**A target effective electron mass among crystals of space group Pmn2_1**

Here the target is an effective electron mass of 0.35 mₑ, within 0.02 mₑ. There are 8 crystals of space group Pmn2_1 to choose from. We work through them one at a time with SCAN in VASP. The table shows the band gap for every candidate, taken from earlier calculations.

```
candidate	band gap (eV)
Al2SbAs	1.05
SnSiO4	2.81
In2AsP	0.44
Ga2AsP	1.14
TaNbO5	2.70
GaAgHg2S4	0.51
TiSiO4	2.00
InBAsP	0.48
```

We use a rule from earlier results for crystals of space group Pmn2_1. A larger band gap usually comes with a larger effective electron mass. This guides the choice.

Start with TaNbO5. The calculated effective electron mass is 0.63 mₑ. A smaller band gap should bring the value down. So we try TiSiO4, at 2.00 eV. The result is 1.24 mₑ. This goes the wrong way. TiSiO4 breaks the rule of thumb, which shows that the band gap alone does not decide. The search continues. A smaller band gap should bring the value down. So we try In2AsP, at 0.44 eV. The result is 0.04 mₑ. A straight line through the last two results puts the target at a band gap of about 0.84 eV. Of the candidates left, Al2SbAs comes nearest, at 1.05 eV, and it gave 0.34 mₑ. That is the crystal we wanted. It took four runs.